I search for the biaxial strain in the (001) plane that gives NbMoO5 (Amm2) a density of 4.82 g/cm³, within 0.01 g/cm³. The runs use PBEsol in the unnamed plane-wave code. Keep in mind that the setup allows -2.4, -1.2, 0, +1.2 and +2.4 % and nothing else.

My first run is at 0 %. It gives 4.77 g/cm³.

So far the value comes out too low. I choose -1.2 % next because stretching a crystal usually lowers its density, and it gives 4.82 g/cm³.

This meets the target 4.82 g/cm³ within the tolerance, so no further runs are needed.